**The Debye temperature of crystals that contain nitrogen: a search for a given value**

Among 11 crystals that contain nitrogen, a crystal with a Debye temperature of 354.11 K within 20.00 K is sought. The candidates are calculated one after another with MACE-MPA-0 in MACE. Each candidate's mean atomic mass, already known, is given in the table below.

```
candidate          mean atomic mass (u)
ScIn2N3 (Cc)                         53
TaNb4N5 (P-6m2)                      62
YAl4N5 (C2/m)                        27
Ca6SiBiN2 (Fm-3m)                    51
YScIn2N4 (C2/m)                      52
In2CN (R-3m)                         64
GaIn5As4N2 (P1)                      81
Zr4HfCN4 (R-3m)                      61
ZrNbNO3 (P2_1)                       41
Ti5NbN6 (C2/m)                       35
AlGaB4N6 (Pm)                        19
```

In earlier results for crystals that contain nitrogen, crystals with a higher mean atomic mass were mostly found to have a lower Debye temperature, and this was taken into account in choosing the next candidate.

The first candidate is ScIn2N3, for which a Debye temperature of 377.85 K is obtained. To lower the result, a crystal with a higher mean atomic mass is selected: Zr4HfCN4 (61 u). Its calculation yields 607.45 K. Contrary to expectation, the calculation of Zr4HfCN4 moves the result away from the target. The mean atomic mass is thus not all that counts, and the search is continued. To lower the result, a crystal with a higher mean atomic mass is selected: In2CN (64 u). Its calculation yields 346.74 K. The target of 354.11 K is reached within the tolerance, and the search was completed after three runs with this crystal.